# Finding the share of Ti replaced by Hf that gives Ba2SrTi3O9 (Cmmm) a target mean nearest-neighbour distance

The aim is to find the share of Ti replaced by Hf at which Ba2SrTi3O9 (Cmmm) has a mean nearest-neighbour distance of 2.141 Å (tolerance 0.003 Å). Calculations were run with PBEsol in SIESTA 5.4.2. The available settings are limited to 0, 33.3, 66.7 and 100 %.

Starting at 0 %, the value obtained is 2.133 Å. An undershoot at the very first run, which used the outermost setting, leaves a single direction open. Moving one step in that direction, to 66.7 %, gives 2.164 Å. Since the results at 0 % and 66.7 % bracket the target, the next run is at 33.3 %, which gives 2.140 Å. As this is close enough to the target of 2.141 Å, no further runs were needed. Between the runs, an interpolated estimate for exactly 2.141 Å is 34.7 %.